A target band gap among crystals that contain bismuth

Which of 8 crystals that contain bismuth has a band gap of 1.44 eV, within 0.04 eV? Candidates are calculated one at a time, using PBEsol+U in SIESTA.

Each candidate's mean atomic mass is listed below. No calculation is needed for it.

| candidate | structure | mean atomic mass (u) |
|---|---|---|
| HfNiBi2O6 | R3 | 75 |
| CrAgMoBiO8 | I-4 | 49 |
| ScFeBi2O6 | R3 | 61 |
| NiSnBi2O6 | R3 | 69 |
| NiPbBi2O6 | R3 | 78 |
| BiFeO3 | R3c | 63 |
| AgMo2BiO8 | I-4 | 53 |
| Cr2AgBiO8 | I-4 | 46 |

Earlier results for crystals that contain bismuth show a trend. Those with a higher mean atomic mass mostly have a larger band gap. This guides the choice.

First up: NiPbBi2O6, with a calculated band gap of 1.50 eV. That is too high. The next candidate has a lower mean atomic mass: HfNiBi2O6, at 75 u. It gives 2.48 eV. Against expectation, HfNiBi2O6 moved the result away from the target. The mean atomic mass does not explain everything. As the result exceeds the target, we turn to a crystal with a lower mean atomic mass, namely Cr2AgBiO8 (46 u), which yields 1.43 eV. This is the crystal sought. The search ends after three runs.